Selecting from crystals that contain copper by Young's modulus

We searched 9 crystals that contain copper for a Young's modulus of 111.0 GPa within 3.0 GPa, calculating one candidate at a time with EAM in LAMMPS.

The table lists the mean nearest-neighbour distance of each candidate, taken from earlier calculations.

| candidate | structure | mean nearest-neighbour distance (Å) |
|---|---|---|
| CoCu | P-3m1 | 2.51 |
| TiAlCu2 | P4/mmm | 2.69 |
| TiAl2Cu | R3m | 2.74 |
| Co4NiCu2Pt | P2/m | 2.51 |
| Al2Ni2Cu3Ag3 | Pm | 2.63 |
| NiCu2Pt | P4/mmm | 2.52 |
| Ti3Cu7Mo3 | R3m | 2.56 |
| Fe2Ni4CuPt | P2/m | 2.51 |
| CuAg6Pt7 | Amm2 | 2.71 |

Following earlier results for crystals that contain copper, in which a larger mean nearest-neighbour distance mostly came with a lower Young's modulus, the choice is made accordingly.

We start with Ti3Cu7Mo3, which gives 150.4 GPa. Above the target, hence TiAlCu2 next, whose mean nearest-neighbour distance of 2.69 Å is larger. Result: 79.0 GPa. The last two results, joined by a straight line, suggest a mean nearest-neighbour distance of roughly 2.63 Å. The remaining candidate nearest to it, Al2Ni2Cu3Ag3 at 2.63 Å, yields 80.6 GPa. After three runs, the search stops without a find. Going by the results and the search rule, the mean nearest-neighbour distance should be between 2.56 Å and 2.63 Å, and none of the remaining candidates has a value in that range. The closest was Al2Ni2Cu3Ag3, with 80.6 GPa.